## Finding the right biaxial strain in the (001) plane for a chosen density in C (diamond)

For C (diamond), the aim is a density of 3.653 g/cm³, within 0.010 g/cm³. The question is what biaxial strain in the (001) plane gets there, and r2SCAN calculations in VASP answer it. Runs are possible at -2, -1, 0, +1 and +2 %, and at no other settings.

The first run, at 0 %, gives 3.527 g/cm³. The result so far is too low, and physics points the way: stretching a crystal usually lowers its density. Moving accordingly to −2 % gives 3.656 g/cm³.

Close enough: the search is complete. Strictly, interpolation between the runs suggests 3.653 g/cm³ is hit at about −1.95 %.